# Tuning the maximum atomic spin moment of CrWCN (I-4m2) by pressure

Target: a maximum atomic spin moment of 1.744 μB for CrWCN (I-4m2), within 0.004 μB. I vary the pressure and calculate with PBEsol, using Quantum ESPRESSO. I have no settings other than 0, 2, 4 and 6 GPa to work with.

I begin with 0 GPa and get 1.771 μB. I started at one end of the available settings and the value was too high. Every remaining setting lies on one side. With 4 GPa the value is 1.711 μB.

From a straight line through the last two runs: about 1.8 GPa. Next run at 2 GPa, the closest I can use. Result: 1.741 μB. That is within the tolerance, so I stop here.